### The formation energy across crystals of space group P-4m2: looking for a given value

This section searches 13 crystals of space group P-4m2 for one with a formation energy of -2.97 eV/atom. A deviation of 0.10 eV/atom is allowed. Each candidate is calculated separately with MACE-MPA-0+D3(BJ) in MACE.

The table below lists the mean nearest-neighbour distance of each candidate. These values come from earlier calculations.

| candidate | mean nearest-neighbour distance (Å) |
|---|---|
| TaAlO4 | 1.91 |
| HfSnO4 | 2.05 |
| InAgSe2 | 2.63 |
| AlBiSb2 | 2.75 |
| Zr2Hf4SiGeO16 | 1.87 |
| Hf3TiS8 | 2.48 |
| NbBiO4 | 2.18 |
| Hf3TiSe8 | 2.62 |
| ScTaO4 | 2.03 |
| NaTiCuN2 | 2.11 |
| Cd2TeSe | 2.71 |
| Bi2SI2O | 2.88 |
| MgZnS2 | 2.38 |

We use a trend to guide the search. For crystals of space group P-4m2, earlier results link a larger mean nearest-neighbour distance to a higher formation energy in most cases.

For the first run, I chose NaTiCuN2. Its calculated formation energy is -0.58 eV/atom.

Since the value is too high, the search moves to a smaller mean nearest-neighbour distance. The next candidate is TaAlO4, with 1.91 Å. It gives -2.96 eV/atom.

The target of -2.97 eV/atom is met within the tolerance. The search over crystals took two runs.